## Searching among films with (100) faces for a crystal with a set electron affinity

Among 15 films with (100) faces, I look for one whose electron affinity is 2.655 eV within 0.200 eV. Each candidate gets its own PBE+D3 calculation in GPAW. The geometries come from a prior relaxation carried out with PBEsol. From earlier calculations I already have the band gap for every candidate:

| candidate | crystal structure | film | band gap (eV) |
|---|---|---|---|
| BaSrH2Cl2(100) | – | 9 Å, Sr at the surface | 3.979 |
| BaHCl(100) | – | 9 Å, Ba at the surface | 3.602 |
| Mg3H2Cl4(100) | I4/mmm | 14.6 Å | 4.125 |
| AgIO4(100) | I-42m | 5.2 Å | 1.143 |
| GaAlN2(100) | Pmn2_1 | 9.4 Å | 2.493 |
| SnSiO4(100) | Pmn2_1 | 8.9 Å | 0.583 |
| Al3Cu2AgO6(100) | C2/m | 6.5 Å | 0.220 |
| Si5C(100) | I-4m2 | 5.3 Å, H-capped | 0.369 |
| BaPbH2Cl2(100) | – | 9 Å, Pb at the surface | 2.213 |
| Ga3As2P(100) | Imm2 | 7.9 Å | 1.097 |
| BaCaH2Cl2(100) | – | 9 Å, Ca at the surface | 3.880 |
| Na5Br2Cl3(100) | C2/m | 9.1 Å | 4.397 |
| AlGa2As2P(100) | I-4m2 | 5.9 Å | 0.247 |
| AlGa2P3(100) | I-4m2 | 7.7 Å | 1.276 |
| Sn3PbO8(100) | Cmmm | 6.8 Å | 0.988 |

Earlier results for films with (100) faces show that those with a larger band gap mostly have a smaller value of electron affinity. I use this to choose the next candidate.

I start with AgIO4(100), which gives 5.533 eV. The result is above the target. Next is BaSrH2Cl2(100), with a larger band gap of 3.979 eV, which gives 1.646 eV. The straight line through the last two results crosses the target at a band gap near 3.243 eV. The nearest candidate still open is BaHCl(100), with 3.602 eV, and its result is 1.263 eV. With BaHCl(100) the result went the wrong way, which shows that the band gap is not the only factor. I carry on. To bring the value up, we go to a crystal with a smaller band gap: BaPbH2Cl2(100), at 2.213 eV. This gives 2.765 eV. This crystal meets the target, and I end the search.